**Films that contain germanium: looking for a suitable minimum direct gap**

Here is the search for a minimum direct gap of 2.13 eV, within 0.10 eV, among 12 films that contain germanium. The minimum direct gap was calculated for one candidate at a time, with PBEsol in Quantum ESPRESSO. Here are the mean nearest-neighbour distances of the candidates, as known from previous calculations:

```
candidate,crystal structure,film,mean nearest-neighbour distance (Å)
Sc2GeTe2Se2(100),Imm2,5.6 Å,2.607
VGe2Sb(11-20),R3m,3.6 Å,2.409
SiGeO4(110),C222_1,5.0 Å,1.661
Zn2GeO4(110),I-42d,7.6 Å,1.807
SiGeN2O(001),P2_1,14.4 Å,1.700
MgGeO3(001),Pnma,9.9 Å,1.904
MgGeN2(010),Pna2_1,9.9 Å,1.879
TiGeO4(100),Imm2,7.4 Å,1.735
ZrGeO4(100),Cmmm,13.1 Å,1.909
Sc2GeTe4(100),I-4m2,14.6 Å,2.805
TiSiGeC(11-20),P3m1,3.6 Å,1.994
GeO2(0001),P3_121,5.7 Å,1.701
```

For films that contain germanium, previous results suggest that where the mean nearest-neighbour distance is larger, the minimum direct gap is mostly smaller. I let that guide the search. Sc2GeTe4(100) was calculated first and gave a minimum direct gap of 0.55 eV. Too low, so I moved to a crystal with a smaller mean nearest-neighbour distance, namely VGe2Sb(11-20) (2.409 Å), which gave 0.41 eV. VGe2Sb(11-20) went the wrong way, contrary to the rule of thumb, which shows that the mean nearest-neighbour distance is not the whole story. With the result too low, I turned to ZrGeO4(100), which has a smaller mean nearest-neighbour distance (1.909 Å), and obtained 1.17 eV. That is too low, so the next candidate had a smaller mean nearest-neighbour distance: SiGeO4(110), at 1.661 Å. It gave 4.37 eV. A linear estimate based on the last two runs points to a mean nearest-neighbour distance of about 1.835 Å, so I took Zn2GeO4(110), whose mean nearest-neighbour distance of 1.807 Å is the nearest remaining. It gave 2.33 eV. A straight line through the last two results puts the target at a mean nearest-neighbour distance of about 1.821 Å. Of those left, MgGeN2(010) comes nearest with 1.879 Å, and it gave 2.18 eV. So this is the crystal in question, and the search ended after six runs.